Pressure required for a given change in volume per atom in Nb2Mo2CN3 (P3m1)

Target: change in volume per atom of Nb2Mo2CN3 (P3m1) equal to -0.483 %, within 0.060 %. The pressure needed is found from r2SCAN calculations in VASP. No settings other than 1.5, 3, 4.5 and 6 GPa can be run.

The first run is made at 6 GPa. Result: -1.755 %. With the first value too low and the first setting already at the edge of the range, all remaining candidates lie on one side. The run at 3 GPa followed, giving -0.901 %.

The last two runs, joined by a straight line, put the target near 1.5 GPa. At 1.5 GPa, the nearest available setting, -0.459 % is obtained. The result lies within the tolerance of the target, so the search was ended after three runs.